The goal is to find the pressure at which the band gap of NaCl (rock salt) comes to 5.421 eV, give or take 0.030 eV. The tool for this is PBE, run in GPAW. The calculations could be run only at 0, 1, 2, 3 and 4 GPa.

The first run, at 0 GPa, gives 5.039 eV. The first result, from an end of the range, was too low. All remaining settings lie on one side of it. The next choice is 1 GPa. That run returns 5.184 eV.

A straight line through the last two runs reaches the target at about 2.6 GPa. The nearest available setting is 3 GPa, which gives 5.435 eV. It lies within the tolerance of the target. No further run is needed.

Here are all the runs, in the order they were carried out.

| pressure (GPa) | band gap (eV) |
|---|---|
| 0 | 5.039 |
| 1 | 5.184 |
| 3 | 5.435 |